Screening of crystals that contain scandium by shear modulus

Among 15 crystals that contain scandium, a crystal with a shear modulus of 63.5 GPa, within 4.0 GPa, is sought. Calculations with SevenNet-l3i5 in SevenNet are carried out for one candidate after another.

Listed below, for each candidate, is the volume per atom as obtained in earlier calculations.

```
candidate     structure  volume per atom (Å³)
ScIn3Si4O14          C2                  12.3
Y2Sc3N5            R-3m                  12.8
Sc6AlN7            C2/m                  11.1
Ba2ScHfO6         Fm-3m                  14.9
Sc5Al2N7           C2/m                  10.7
SrSc2HfGe2         I4mm                  23.6
La2ScO2          I4/mmm                  27.8
MgSc2ZnAl2O8       Imm2                  11.0
ScAl2GaO6            Cm                  10.3
Sc2ZrSiO7            Cm                  13.5
Sc3AlN4            C2/m                  10.9
ScZrTaO6         P4_2nm                  12.5
ScNbFeRu           P4mm                  15.6
YScN2            P4/mmm                  13.3
ScAuO2             R-3m                  14.3
```

For crystals that contain scandium, earlier results indicate that the shear modulus mostly falls as the volume per atom rises. Candidates were therefore chosen on this basis. For the first candidate, Sc6AlN7, a value of 136.8 GPa is found. With the result too high, SrSc2HfGe2 is taken next, as its volume per atom of 23.6 Å³ is larger. It gives 25.1 GPa. The last value lies below the target. Moving to a smaller volume per atom, ScNbFeRu (15.6 Å³) is calculated, and 36.7 GPa is obtained. Since the value is too low, a candidate with a smaller volume per atom is chosen. ScIn3Si4O14 (12.3 Å³) gives 62.1 GPa. The target 63.5 GPa is thereby met, so this crystal was taken as the one looked for.